I looked for a crystal with a volume per atom of 12.70 Å³, within 0.40 Å³, among 13 crystals of space group P4/nmm, working through them one at a time with HSE06 in VASP.

For every candidate the mean atomic mass was already available, as the table below shows.

```json
[
  {"candidate": "ScInN2", "mean atomic mass (u)": 46.95},
  {"candidate": "Na2BH4ClO4", "mean atomic mass (u)": 13.36},
  {"candidate": "CaHF", "mean atomic mass (u)": 20.03},
  {"candidate": "SrZnAsF", "mean atomic mass (u)": 61.73},
  {"candidate": "Na2InH4BrO4", "mean atomic mass (u)": 25.73},
  {"candidate": "ScAlN2", "mean atomic mass (u)": 24.99},
  {"candidate": "HfPbN2", "mean atomic mass (u)": 103.43},
  {"candidate": "Na2InH4O4F", "mean atomic mass (u)": 20.65},
  {"candidate": "Na2InH4ClO4", "mean atomic mass (u)": 22.02},
  {"candidate": "CaHfN2", "mean atomic mass (u)": 61.65},
  {"candidate": "Na2InH4IO4", "mean atomic mass (u)": 29.64},
  {"candidate": "RbLiS", "mean atomic mass (u)": 41.49},
  {"candidate": "ZrS", "mean atomic mass (u)": 61.64}
]
```

For crystals of space group P4/nmm, earlier results show the mean atomic mass and volume per atom mostly rise together: where the mean atomic mass is higher, the volume per atom is mostly larger as well. That guided the choice. The search began with ZrS, at 17.68 Å³. Being too high, the result pointed to a crystal with a lower mean atomic mass. That was Na2InH4BrO4, at 25.73 u, with a result of 13.90 Å³. A linear estimate from the last two results gives a mean atomic mass of roughly 14.33 u, so I took Na2BH4ClO4, the nearest of those left at 13.36 u, and got 10.64 Å³. A straight line through the last two results puts the target at a mean atomic mass of about 21.18 u. Of the crystals left, Na2InH4O4F comes nearest, at 20.65 u, and it gave 12.66 Å³. This is therefore the crystal the search was meant to find, reached after four runs.